# Picking a candidate from crystals that contain copper by formation energy

This memo tracks a search through 11 crystals that contain copper for a formation energy of −2.36 eV/atom, within 0.09 eV/atom. Each candidate is run separately with vdW-DF-C09 in SIESTA. We already have the mean nearest-neighbour distance of every candidate from earlier calculations. The table sums it up.

| candidate | mean nearest-neighbour distance (Å) |
|---|---|
| Cu3Au3Sn2 (Pmm2) | 2.73 |
| Sc3CuO (Pm-3m) | 2.32 |
| Al2Cu (P4/mmm) | 2.51 |
| TaCuO3 (R-3c) | 2.00 |
| Al8CoCuRh2Ru4 (Cmmm) | 2.54 |
| Ti2Al6CuPt3 (Cmmm) | 2.71 |
| LaCu5 (P6/mmm) | 2.57 |
| InCuAg2 (P4/mmm) | 2.82 |
| Al2CuAg (P-6m2) | 2.63 |
| Na4CuPdF8 (P-1) | 2.05 |
| Ba2Tl2CuO6 (I4/mmm) | 2.15 |

Among crystals that contain copper, those with a larger mean nearest-neighbour distance mostly have a higher formation energy as well, judging by earlier results. That shapes which candidate we try.

Starting with InCuAg2, we get a formation energy of 0.05 eV/atom. Too high. Next is Na4CuPdF8, whose mean nearest-neighbour distance is smaller at 2.05 Å, and it gives −2.32 eV/atom. The search is done, since this crystal is the match. Total: two runs.